For ZnSe (zinc blende), the aim is a lattice parameter a of 6.112 Å within 0.020 Å. The share of Se replaced by Te is varied, and each setting is calculated with Stillinger-Weber in LAMMPS. Only the settings 0, 25, 50, 75 and 100 % were available for the runs.

The first run, at 25 %, gives 5.794 Å. The value is below the target. Since one run alone does not indicate the direction, we try 50 %, which gives 5.898 Å. Going further in the same direction, to 75 %, gives 5.992 Å. The last step went the right way but not far enough, so the next run is at 100 %, further on. It gives 6.101 Å. This is within the tolerance, and the search ends with four runs in total.